**Searching crystals that contain mercury for a target Young's modulus**

This search looks for a Young's modulus of 51.83 GPa, within 1.00 GPa, among 8 crystals that contain mercury. Each candidate is calculated in turn with Stillinger-Weber in LAMMPS 22 Jul 2025.

The following table lists the volume per atom of every candidate from earlier calculations.

| candidate | structure | volume per atom (Å³) |
|---|---|---|
| Zn3Cd4HgTe8 | C2 | 31.7 |
| Zn5HgTe6 | Cm | 29.2 |
| Cd2HgSeS2 | P3m1 | 25.8 |
| Cd3HgTe2Se2 | Pmm2 | 30.8 |
| ZnCdHgSe3 | Imm2 | 26.1 |
| ZnHgTeS | P-4m2 | 26.4 |
| Cd5Hg2S7 | R3m | 24.9 |
| ZnHg3Te4 | P-43m | 32.3 |

Earlier results for crystals that contain mercury show that a larger volume per atom mostly goes with a lower Young's modulus. This trend guides the choice of candidates.

The search begins with Cd2HgSeS2. Its Young's modulus is 81.53 GPa.

The value lies above the target, so we move to a larger volume per atom. Cd3HgTe2Se2 has 30.8 Å³ and gives 57.00 GPa.

We draw a straight line through the last two results. It places the target near a volume per atom of 31.9 Å³. The nearest remaining candidate, Zn3Cd4HgTe8 at 31.7 Å³, gives 51.34 GPa.

It matches 51.83 GPa within the tolerance. The search ends after three runs.